# Searching crystals of space group Cmmm for a chosen maximum zone-centre phonon frequency without LO shift

Among 13 crystals of space group Cmmm, which one has a maximum zone-centre phonon frequency without LO shift of 644 cm⁻¹ (within 20 cm⁻¹)? We compute candidates singly with PBE in VASP.

We start from the volume per atom of the candidates, which earlier calculations provide and the following table shows.

```json
[
  {"candidate": "Ge3SnO8", "volume per atom (Å³)": 10.5},
  {"candidate": "MoGeO4", "volume per atom (Å³)": 10.6},
  {"candidate": "Li4BrCl3", "volume per atom (Å³)": 18.0},
  {"candidate": "ZnCdF4", "volume per atom (Å³)": 14.1},
  {"candidate": "MgCu3", "volume per atom (Å³)": 13.6},
  {"candidate": "TiRe", "volume per atom (Å³)": 15.2},
  {"candidate": "WMoO4", "volume per atom (Å³)": 11.2},
  {"candidate": "Ga3AlN4", "volume per atom (Å³)": 9.4},
  {"candidate": "VAlO4", "volume per atom (Å³)": 9.5},
  {"candidate": "Ta2S5", "volume per atom (Å³)": 24.7},
  {"candidate": "Co3Rh", "volume per atom (Å³)": 11.9},
  {"candidate": "NbV", "volume per atom (Å³)": 15.9},
  {"candidate": "Ag3Au", "volume per atom (Å³)": 17.8}
]
```

We let earlier results guide the choice: for crystals of space group Cmmm, the maximum zone-centre phonon frequency without LO shift is mostly lower where the volume per atom is larger.

First we compute Co3Rh and find a maximum zone-centre phonon frequency without LO shift of 243 cm⁻¹.

That is too low, so we take a crystal with a smaller volume per atom: Ga3AlN4, with 9.4 Å³. It gives 644 cm⁻¹.

This meets the target 644 cm⁻¹, so this crystal is the one we look for. The search ends after two runs.